This search uses PBEsol in Quantum ESPRESSO to find the biaxial strain in the (0001) plane at which Zr3Si3N8 (R3) reaches a minimum direct gap of 2.387 eV within 0.004 eV. Only a fixed set of settings is available for the runs, namely -2.4, -1.2, 0, +1.2 and +2.4 %.

Our first calculation is at 0 %. The result is 2.423 eV. The result lies above the target, but from a single run the right direction is unknown. A run at +2.4 % gives 2.376 eV. Since the target falls between what we got at 0 % and at +2.4 %, the next run is at +1.2 %, in between. The result is 2.386 eV. That is close enough to the target of 2.387 eV, and no further runs were needed. In total the search took three runs. An interpolation between the runs suggests that about +1.17 % would give exactly 2.387 eV.